The aim of this experiment is to find the pressure at which Ba2ZrTiO6 (Fm-3m) has a lattice parameter a of 8.09 Å, with a tolerance of 0.01 Å. The runs use PBE in VASP 6.6.1. The possible settings for a run are limited to 0, 5, 10 and 20 GPa, so the answer has to be found among these values.

Run 1 is made at 5 GPa. It gives 8.16 Å. The value so far is too high. Since pressure usually shortens the lattice parameters, the next run moves to 20 GPa, which gives 7.97 Å. A linear estimate from the last two points puts the target near 10.5 GPa, so the run is made at 10 GPa, the closest setting available, and gives 8.09 Å. The result lies close enough to the target of 8.09 Å, and the search stops after three runs.